This section concerns the biaxial strain in the (0001) plane needed for the phonon-limited electron mobility at 300 K normal to the strained plane of NaInSe2 (R-3m) to reach 64 cm²/(V s), within a tolerance of 1 cm²/(V s). I ran PBEsol calculations in Quantum ESPRESSO at successive settings. Mobilities combine HSE06 bands (VASP) with GGA electron–phonon couplings (Quantum ESPRESSO). Calculations can be carried out only at the following settings: -3.6, -2.4, -1.2 and 0 %.

I began at -3.6 % and obtained 82 cm²/(V s). Starting from an extreme setting gave a value that was too high. With every remaining setting on one side, -1.2 % was tried next, and the result was 70 cm²/(V s). The last two runs, joined by a straight line, point to about 0.0 %. At 0 %, the closest available setting, I obtained 64 cm²/(V s). With this value inside the tolerance, I stopped the search after three runs in total.